### Search for a target band gap among crystals of space group I-4

We search 11 crystals of space group I-4 for a band gap of 2.0 eV, allowing a tolerance of 0.1 eV. Each candidate is treated individually with VASP 6.6.1 at the revTPSS level. The mean nearest-neighbour distance of each candidate, known from earlier calculations, is listed below.

| candidate | mean nearest-neighbour distance (Å) |
|---|---|
| ZrHfTi2O8 | 1.92 |
| LiAgB2O4 | 1.68 |
| LiAgB2Se4 | 2.21 |
| AlGa4As5 | 2.46 |
| LiAgB2S4 | 2.08 |
| ZrHfGe2O8 | 1.86 |
| AlGaIn2P4 | 2.42 |
| Ga4InAs5 | 2.48 |
| NiCu2PbS4 | 2.27 |
| ZrHfSi2O8 | 1.74 |
| LiAgB2Te4 | 2.40 |

Among crystals of space group I-4, previous calculations indicate that a larger mean nearest-neighbour distance generally accompanies a smaller band gap, and the selection is made accordingly.

The first candidate is LiAgB2Te4, with a calculated band gap of 1.3 eV. The result being too low, the search proceeds to NiCu2PbS4, whose mean nearest-neighbour distance of 2.27 Å is smaller. It returns 0.0 eV. The result for NiCu2PbS4 moved away from the target, contrary to the rule of thumb, indicating that the mean nearest-neighbour distance is not the only factor. The search continues. With the result too low, ZrHfGe2O8 is selected for its smaller mean nearest-neighbour distance (1.86 Å). Its calculated value is 4.0 eV. A linear estimate places the target at a mean nearest-neighbour distance of about 2.06 Å. Among the candidates still available, LiAgB2S4 (2.08 Å) lies nearest and returns 2.0 eV. With this result, the desired crystal has been found after four runs in total.